At what thickness of a film with (010) faces is the mean nearest-neighbour distance of MgCu2O3 (Pmmn) 2.023 Å, to within 0.003 Å? We find out with PBEsol calculations in SIESTA. Runs are possible only at 4.7, 9.3, 14 and 18.7 Å.

The first run, at 9.3 Å, gives 1.983 Å.

The value lies below the target, and a single point gives no direction. We therefore try 14 Å and get 1.967 Å.

That step went in the wrong direction. A run on the opposite side, at 4.7 Å, gives 2.023 Å.

That is within the tolerance. The search ends after three runs.